Finding the biaxial strain in the (001) plane that gives Ge2Se3S (C2) the wanted band gap

At which biaxial strain in the (001) plane does the band gap of Ge2Se3S (C2) reach 2.08 eV, within 0.01 eV? To answer this I ran calculations with r2SCAN in VASP. The calculations can only be carried out at -2.4, -1.2, 0, +1.2 and +2.4 %, so the answer is limited to these settings.

A first run at +2.4 % gave a value of 2.14 eV.

With the extreme setting of the first run giving too high a result, every remaining candidate lay on a single side of it. Of these, 0 % was tried next, and the calculation returned 2.08 eV. With this result the target is met within the tolerance, after two runs.